Among 9 films that contain tin, the workflow searches for one with a surface energy of 0.47 J/m² within 0.04 J/m². The surface energy is obtained from r2SCAN calculations in VASP 6.6.1, one candidate at a time. Previous calculations have determined the mean nearest-neighbour distance of each candidate. These values are collected in the table below.

```
candidate         crystal structure    film  mean nearest-neighbour distance (Å)
SnTe(001)                 rock salt   6.3 Å                                2.899
PtSnSe(001)                   P2_13   6.4 Å                                2.525
GeSnO4(010)                    Cmmm   6.6 Å                                1.919
Sr2TiSnO6(100)                 I4/m   5.6 Å                                2.012
Ni3Sn4(001)                    C2/m  10.0 Å                                2.543
ZnSnAs2(110)                  I-42d  10.3 Å                                2.491
Sn3N4(0001)                  P6_3/m   3.4 Å                                2.013
SnPb4TeS4(11-20)                R3m   4.2 Å                                2.724
ZnSn2O3(100)                   C2/m   4.4 Å                                2.015
```

Earlier results for films that contain tin show that those with a larger mean nearest-neighbour distance mostly have a lower surface energy. The next candidate is chosen with this in mind.

1. The first crystal to be calculated is Sr2TiSnO6(100), and the result is 1.10 J/m².
2. To bring the value down, the next candidate should have a larger mean nearest-neighbour distance. The choice is Ni3Sn4(001), at 2.543 Å, which gives 0.98 J/m².
3. Since the value is too high, a candidate with a larger mean nearest-neighbour distance is chosen next. This is SnTe(001), whose mean nearest-neighbour distance is 2.899 Å, and its result is 0.14 J/m².
4. The last two results, joined by a straight line, meet the target at a mean nearest-neighbour distance of about 2.759 Å. Of the remaining crystals, SnPb4TeS4(11-20) (2.724 Å) is closest. It gives 0.18 J/m².

At this point the workflow stops. The rule used to choose candidates, together with the results gathered, places the wanted mean nearest-neighbour distance between 2.543 Å and 2.724 Å. None of the candidates not yet computed has a value in that interval, so no further run is started. The nearest result was that of SnPb4TeS4(11-20), 0.18 J/m².